I wanted to find which of 15 crystals that contain gold has a maximum zone-centre phonon frequency without LO shift of 300 cm⁻¹, within 10 cm⁻¹, calculating the maximum zone-centre phonon frequency without LO shift for one candidate at a time with MACE-MPA-0 in MACE 0.3.16. For every candidate, the mean atomic mass was known beforehand. It is listed below.

\begin{tabular}{lrr}
\hline
candidate & structure & mean atomic mass (u) \\
\hline
NiAuSn & I4/mmm & 124.8 \\
In3NiAg2Au9 & P3m1 & 159.4 \\
AgAuPb4 & I422 & 188.9 \\
Na2Au & I4/mcm & 81.0 \\
Li4InAu2Sn & R3m & 81.9 \\
AlCu2Au & Pmmm & 87.8 \\
SmYAu2Bi4 & P4mm & 183.6 \\
InAu2 & I4/mmm & 169.6 \\
Li2GaAu & F-43m & 70.1 \\
AuPdSn4Sb4 & C222 & 126.5 \\
In3Au8Bi & P-6m2 & 177.4 \\
CuAuSn2 & P-6m2 & 124.5 \\
Cu3AuSn4 & P-3m1 & 107.8 \\
FeCo2Ni4Au & Pmm2 & 75.7 \\
InAuO & Cmme & 109.3 \\
\hline
\end{tabular}

Among crystals that contain gold, earlier results indicate that a higher mean atomic mass usually comes with a lower maximum zone-centre phonon frequency without LO shift. This tells me which candidate to try.

I started with Li4InAu2Sn and obtained 331 cm⁻¹.

To bring the value down, I picked Cu3AuSn4, with a higher mean atomic mass (107.8 u), and got 199 cm⁻¹.

A straight line through the last two results puts the target at a mean atomic mass of about 88.0 u. Of the remaining candidates, AlCu2Au comes nearest (87.8 u), and it gave 253 cm⁻¹.

The search closes without a match. Judging by the guiding rule and what I have computed so far, the mean atomic mass of the wanted crystal should be between 81.9 u and 87.8 u. Among the candidates I have not yet tried, none lies in this window. The nearest value I obtained was Li4InAu2Sn's, at 331 cm⁻¹.